**Searching crystals that contain sulfur for a given band gap**

We have 12 crystals that contain sulfur, and we want the one whose band gap comes to 2.37 eV, give or take 0.10 eV. Each candidate gets its own r2SCAN+D3(BJ)-ATM calculation in the unnamed code. The crystal structures were relaxed beforehand with PBE, and these calculations start from those structures. For every candidate we already know the mean atomic mass, listed below.

| candidate | structure | mean atomic mass (u) |
|---|---|---|
| ZnHg2SeS2 | P3m1 | 101.6 |
| ZnS | P6_3mc | 48.7 |
| HfSeS | R3m | 96.5 |
| NaSbTeS | Pmm2 | 76.1 |
| MgZn3Se2S2 | P3m1 | 55.3 |
| Mg6ZnS7 | R-3m | 31.1 |
| Mg2Zn3SnSe3S3 | P31m | 58.0 |
| In4SeS3 | Pm | 79.3 |
| In8TeSeS6 | Cm | 82.3 |
| TaVS5 | Pm | 56.0 |
| Ag2S | Cmcm | 82.6 |
| In4TeS3 | Pm | 85.4 |

To choose the next candidate, we lean on earlier results for crystals that contain sulfur, which show that those with a higher mean atomic mass mostly have a smaller band gap.

Our first choice is HfSeS, and we get 0.63 eV.

With the value below the target, TaVS5 is tried next for its lower mean atomic mass of 56.0 u. The result is 0.00 eV.

With TaVS5 we actually got further from the target, which the rule of thumb didn't predict. Clearly the mean atomic mass doesn't decide everything. As the result falls short of the target, Mg6ZnS7, with a lower mean atomic mass of 31.1 u, is calculated next and gives 2.40 eV.

This result is close enough to 2.37 eV, which makes it the crystal we were after.